Using PBEsol in VASP 6.6.1, I searched for the pressure at which the Fermi velocity of Fe3Ni (Fm-3m) equals 1.99 ×10⁵ m/s, within a tolerance of 0.01 ×10⁵ m/s. As it stands, we can compute results at 0, 3, 6, 9 and 12 GPa and at no other settings.

A first run at 0 GPa gave a value of 2.05 ×10⁵ m/s. With the extreme setting of the first run giving too high a result, every remaining candidate lay on a single side of it. Of these, 6 GPa was tried next, and the calculation returned 1.94 ×10⁵ m/s. The last two runs, joined by a straight line, suggest about 3.3 GPa. At 3 GPa, the nearest setting available, the result was 1.99 ×10⁵ m/s. As this is within the tolerance, no further runs were needed. The search took three runs in total.